Volume per atom of SrRuO3 (Cmcm) as a function of pressure

We want the pressure that brings the volume per atom of SrRuO3 (Cmcm) to 10.78 Å³. A deviation of up to 0.05 Å³ is accepted. The runs use PBEsol, in SIESTA. Bear in mind that the runs are limited to 0, 5, 10 and 20 GPa.

At 0 GPa, the starting point, the value is 11.88 Å³. So far the value is too high. Since pressure lowers the volume per atom, the search moves to 5 GPa. The result is 11.56 Å³. On a straight line through the last two results, the target lies at about 17.2 GPa. At 20 GPa, the nearest available setting, we get 10.80 Å³. The result falls within the tolerance. No further runs are needed.